Target: an electron affinity of 4.27 eV ± 0.02 eV. Candidates: 11 films with (10-10) faces that contain tellurium. Method: PBE, the unnamed code, one candidate per run. The mean nearest-neighbour distance of each candidate is known from earlier calculations and is listed below.

```
candidate             crystal structure                    film  mean nearest-neighbour distance (Å)
Mg2TeS(10-10)                         –   7 Å, S at the surface                                2.762
Cd6TeSe2S3(10-10)                  P31m                   6.5 Å                                2.553
CdTe(10-10)                    wurtzite                   4.0 Å                                2.796
Mg2TeSe(10-10)                        –  7 Å, Se at the surface                                2.826
Zn3Cd3TeSe3S2(10-10)               P31m                   6.3 Å                                2.424
CdPbTe2(10-10)                     R-3m                   3.9 Å                                2.858
MgTe(10-10)                   NiAs type                  11.0 Å                                2.943
Mg6Te2SeS3(10-10)                  P31m                  19.2 Å                                2.511
SnPb2Te2Se(10-10)                 P-3m1                  11.8 Å                                3.015
TlBiTe2(10-10)                     R-3m                   6.6 Å                                3.077
HgTe(10-10)                      P3_221                  17.8 Å                                2.734
```

Earlier work on films with (10-10) faces that contain tellurium shows that a larger mean nearest-neighbour distance is mostly found together with a larger electron affinity, and this is used to direct the search. The search starts with CdPbTe2(10-10), which gives 4.10 eV. Since the value lies below the target, SnPb2Te2Se(10-10) is chosen for its larger mean nearest-neighbour distance of 3.015 Å. Its result is 4.02 eV. For SnPb2Te2Se(10-10) the value moved in the wrong direction. The mean nearest-neighbour distance is thus not the only factor, and further candidates are calculated. Since the value lies below the target, TlBiTe2(10-10) is chosen for its larger mean nearest-neighbour distance of 3.077 Å. Its result is 4.27 eV. This crystal is therefore the one sought, and no further candidates are examined.